**Search among crystals of two elements for a target Debye temperature**

The question was which of 13 crystals of two elements has a Debye temperature of 174 K, within 10 K. We calculated the Debye temperature for one candidate at a time with r2SCAN in the unnamed plane-wave code.

The candidates and their already known mean atomic masses were as follows.

```
candidate	structure	mean atomic mass (u)
YIn3	Cu3Au type	108.34
MoO3	ReO3 type	35.99
Mg3P2	P-3m1	26.97
Ga2Au	antifluorite	112.14
PdPt3	Cu3Au type	172.91
InAs	zinc blende	94.87
AgMo3	Cmmm	98.93
La3In	Cu3Au type	132.89
IrPb	NiAs type	199.71
BaSe	rock salt	108.15
ScIn3	Cu3Au type	97.35
ZnO	P6_3mc	40.69
CuCl	zinc blende	49.50
```

Among crystals of two elements, a higher mean atomic mass had mostly gone with a lower Debye temperature in earlier results, and we chose candidates accordingly.

For BaSe, the first candidate, the result was 215 K. This was too high, so a crystal with a higher mean atomic mass came next: Ga2Au, whose mean atomic mass is 112.14 u. It gave 173 K. The result was within the tolerance, and the search ended with this crystal.